## Search of crystals of space group C2/m for a set value of maximum zone-centre phonon frequency without LO shift

A maximum zone-centre phonon frequency without LO shift of 115 cm⁻¹, to within 20 cm⁻¹, is sought among 12 crystals of space group C2/m. Each candidate in turn is calculated with PET-MAD-S 1.6 in UPET.

The following table lists the volume per atom of the candidates, drawn from calculations carried out earlier.

| candidate | volume per atom (Å³) |
|---|---|
| Cd6Te2Se3S | 24.369 |
| Hf5CN4 | 11.825 |
| HfTiMo2S8 | 19.451 |
| Cu3AuSn4 | 19.758 |
| Zn3Sb2S2Cl8 | 24.237 |
| Mg2TaN3 | 10.400 |
| Sn5PbTe6 | 33.022 |
| Ta3NbC4 | 11.146 |
| Zr4Ta3N7 | 11.501 |
| Sc4InN5 | 11.562 |
| CuInS2 | 17.698 |
| Cs4RbF5 | 26.193 |

Previous work on crystals of space group C2/m shows that a larger volume per atom usually goes with a lower maximum zone-centre phonon frequency without LO shift. Within crystals of space group C2/m, this serves as a guide when choosing which candidate to calculate. The first candidate is Zr4Ta3N7, with a maximum zone-centre phonon frequency without LO shift of 537 cm⁻¹. The result is above the target, which points to a crystal with a larger volume per atom. Cd6Te2Se3S, whose volume per atom is 24.369 Å³, gives 220 cm⁻¹. On a straight line through the two latest results, the target corresponds to a volume per atom of about 28.631 Å³. Among the remaining candidates Cs4RbF5 is nearest, with 26.193 Å³. Its value is 212 cm⁻¹. Too high, so the search moves to a larger volume per atom. Sn5PbTe6, at 33.022 Å³, yields 111 cm⁻¹. Being within the tolerance, this crystal satisfies the search, and no further candidates are examined.